Our task is to find the strain along [0001] under uniaxial stress for which the mean nearest-neighbour distance of CoPt (R-3m) comes to 2.60 Å, allowing a deviation of 0.01 Å. The calculations are done with SevenNet-0 in SevenNet. The calculations can only be run at the following settings: -4.5, -3, -1.5 and 0 %.

We begin at 0 % and obtain 2.66 Å. The result so far is too high. Since stretching a crystal usually moves its atoms apart, the next setting should lie on the side that corrects this, so we ran -3 %, which gave 2.62 Å. The last two runs define a straight line, and it meets the target at about -4.5 %. Since -4.5 % is the nearest setting we can use, we run there and find 2.60 Å. This result meets the target within the tolerance, so we stopped the search at this point.

The next table gathers the runs from this section in the sequence in which they were done.

```json
[
  {"strain (%)": 0, "mean nearest-neighbour distance (Å)": 2.66},
  {"strain (%)": -3, "mean nearest-neighbour distance (Å)": 2.62},
  {"strain (%)": -4.5, "mean nearest-neighbour distance (Å)": 2.60}
]
```